Finding the share of Si replaced by Ge that gives ZrSi2 (Cmcm) a chosen lattice parameter b

Using the unnamed code with r2SCAN, we search for the share of Si replaced by Ge at which the lattice parameter b of ZrSi2 (Cmcm) equals 14.892 Å within 0.004 Å. The set of available settings is limited to 0, 5, 12.5 and 25 %.

Starting at 12.5 %, we obtain 14.903 Å.

Since the value is too high and one run cannot indicate the direction, we try 5 % next. This gives 14.892 Å. This meets the target: at 5 %, the result is 14.892 Å. The search took two runs.